Calculations with PBE in VASP 6.6.1 are carried out at several settings of share of Ga replaced by In in order to determine where the lattice parameter c of Sc2GaN3 (P-3m1) reaches 7.87 Å, within 0.01 Å. Runs can be carried out at 0, 33.3, 66.7 and 100 % only.

The first run, at 66.7 %, gives 7.78 Å. The value falls short of the target, but one run alone does not indicate the direction of change. A second calculation at 33.3 % gives 7.68 Å. A linear estimate based on the last two results places the target near 97 %. The run is made at the closest available setting, 100 %, and yields 7.87 Å. This is sufficiently close to 7.87 Å, and the search concludes at this point.